For Pb3TeSe2 (P-3m1), the biaxial strain in the (0001) plane yielding a minimum optical phonon frequency of 37.0 cm⁻¹ to within 0.5 cm⁻¹ is sought. PBEsol calculations with VASP 6.6.1 are used for this purpose. Only the settings -1.5, -0.75, 0, +0.75 and +1.5 % were accessible to the calculations.

The search is started at 0 %, where 44.8 cm⁻¹ is obtained. Being too high, this value is followed by a second run at -0.75 %, which is needed to determine the direction of change and gives 45.7 cm⁻¹. Since the previous step increased the deviation, a run on the opposite side, at +0.75 %, is performed and gives 42.2 cm⁻¹. The previous step brought the value closer to the target without reaching it. Continuing to +1.5 % gives 37.1 cm⁻¹. The result falls within the tolerance, and the search was terminated at this point.